## Volume per atom of Sc5AlN6 (C2/m) as a function of biaxial strain in the (001) plane

The question is which biaxial strain in the (001) plane brings the volume per atom of Sc5AlN6 (C2/m) to 10.925 Å³, within 0.030 Å³. It is answered by PBE calculations carried out with VASP. Runs are available at -2, -1, 0, +1 and +2 % and at no intermediate or further settings.

The run at 0 % is the first and gives 11.089 Å³. It is known that stretching a crystal usually gives it more volume. With the current value too high, this points to −2 % as the next setting. The run gave 10.771 Å³. The straight line through the two most recent results crosses the target at about −1.0 %. At −1 %, the nearest setting available, the result is 10.928 Å³. This is sufficiently close to the target of 10.925 Å³, so the search ends after three runs.

For reference, the runs described above are collected in the table below in the order in which they were made.

```
strain (%)  volume per atom (Å³)
0                         11.089
−2                        10.771
−1                        10.928
```